The volume per atom of crystals of space group Imm2: selection of a crystal with the wanted value

Which of 14 crystals of space group Imm2 has a volume per atom of 9.5 Å³, within 0.7 Å³? Candidates are calculated one after another with PBE in Quantum ESPRESSO.

The candidates are listed with their known mean atomic mass.

```
candidate      mean atomic mass (u)
AlGa2Sb3                       88.6
Hf2TiSnPb4O12                  77.2
Pd4S5F3                        53.6
TaMoN2                         76.2
Al3Ga2As3P2                    50.7
ZnCd4Se5                       91.0
MoSi2C3                        31.4
YNbO4                          41.0
La2AlPtPb2                    152.4
TiV2W3N6                       65.4
K2NaLiAu4S4                    85.4
ZrNb2V2N5                      44.9
Cu2Te                          84.9
AlGa3InN5                      42.1
```

The choice is guided by a trend seen in earlier results for crystals of space group Imm2: the mean atomic mass and the volume per atom mostly rise together.

A volume per atom of 10.5 Å³ is obtained for TaMoN2, the first candidate.

Since the value is too high, TiV2W3N6 is calculated next for its lower mean atomic mass of 65.4 u. The result is 9.6 Å³.

A value of 9.6 Å³ is obtained for TiV2W3N6, meeting the target of 9.5 Å³. Two runs were needed in total.